Using PBE in VASP 6.6.1, we calculate the minimum direct gap of 8 crystals of space group Cmmm one by one until a value of 1.368 eV, within 0.090 eV, turns up.

We start from the formation energy of each candidate, known from earlier calculations:

| candidate | formation energy (eV/atom) |
|---|---|
| SrCaZr2O6 | −3.273 |
| SrCaHf2O6 | −3.368 |
| NaLaTi2O6 | −3.047 |
| BaZr2PbO6 | −2.881 |
| SrCaTi2O6 | −3.140 |
| TaAsO4 | −1.963 |
| Ba3HfTi2O9 | −3.176 |
| GeSn3O8 | −1.609 |

We choose candidates with one rule in mind: in earlier results for crystals of space group Cmmm, those with a higher formation energy mostly had a smaller minimum direct gap.

We start with GeSn3O8. Its minimum direct gap comes out as 0.583 eV. That's too low, so next is a crystal with a lower formation energy: BaZr2PbO6, at −2.881 eV/atom. It gives 3.416 eV. Following a straight line through the last two points, we look for a formation energy near −1.961 eV/atom. That leads to TaAsO4 (−1.963 eV/atom), with a result of 1.224 eV. The search comes up empty this time. Every result so far, together with the rule we followed, points to a formation energy between −2.881 eV/atom and −1.963 eV/atom for the wanted crystal. Yet no untried candidate has a value in that window. TaAsO4 came closest, with 1.224 eV.